At what pressure does the minimum direct gap of YInN2 (R-3m) come to 2.68 eV, within a tolerance of 0.01 eV? This is settled by calculations at the G0W0@PBE level in VASP. The crystal structures had previously been relaxed with PBEsol. Calculations are, however, available only at 0, 1.5, 3 and 4.5 GPa, so the answer must be drawn from these settings alone.

Starting at 0 GPa, one obtains 2.60 eV. At the extreme setting tried first, the value came out too low. This leaves only the settings on one side of it, and of these 3 GPa is the next to be tried, yielding 2.75 eV. A straight line through the last two runs reaches the target at about 1.6 GPa. The nearest available setting is 1.5 GPa, which gives 2.68 eV. The result lies within the tolerance, so no further runs are needed.